# Finding the right pressure for a target band gap of SiSn3O8 (P2/m)

At what pressure is the band gap of SiSn3O8 (P2/m) equal to 3.302 eV, within 0.050 eV? We settle this with r2SCAN calculations in VASP. Keep in mind that the runs are limited to 0, 5, 10 and 20 GPa.

The first run, at 0 GPa, gives 2.215 eV. We started at the edge of the range and landed too low. From here the search can only go one way, so we try 10 GPa. This gives 2.719 eV. Drawing a straight line through the last two results, we expect the target at about 21.6 GPa. At 20 GPa, the nearest setting we can use, the result is 3.271 eV. This lands close enough to 3.302 eV, and we stop.